This search aims to identify, among 12 crystals of space group P3m1, one whose shear modulus equals 23 GPa within 3 GPa. The shear modulus of each candidate is computed individually with PET-MAD-S 1.6 in UPET 0.3.1.

The volume per atom of each candidate is known from earlier calculations and is listed below.

```
candidate,volume per atom (Å³)
In3SbAsP,29.5
Si5C,16.7
Mg3Hg3Te4Se2,32.2
Ta2WCN2,10.7
Al2In4Sb5P,31.4
Ga3InSb2As2,27.3
Cu2AgSb,17.1
W2MoN3,11.8
Cd2HgTe2S,31.9
In3P2N,22.1
MgGeN2,12.0
Zn2Cd3HgS6,23.5
```

Earlier results show a trend for crystals of space group P3m1: those with a larger volume per atom mostly have a lower shear modulus. Candidates are chosen with this in mind.

The search starts with Ga3InSb2As2, for which the calculation gives 29 GPa. Because the result lies above the target, the choice falls on a crystal with a larger volume per atom, namely In3SbAsP (29.5 Å³). The calculated value is 24 GPa. With this result inside the tolerance, the search identifies this crystal as the one sought.